Calculations with r2SCAN in the unnamed plane-wave code are used to find the share of Sn replaced by Si that brings the volume per atom of Li2SnF6 (P321) to 10.718 Å³ within 0.080 Å³. Only the following settings can be evaluated: 0, 33.3, 66.7 and 100 %.

At 0 %, the initial run gives 11.282 Å³.
With the first run at the limit of the range giving too high a value, the remaining settings all lie on one side of it. Of these, 33.3 % is taken next. The result is 10.771 Å³.
The result agrees with the target of 10.718 Å³ within the tolerance, so no further runs are needed.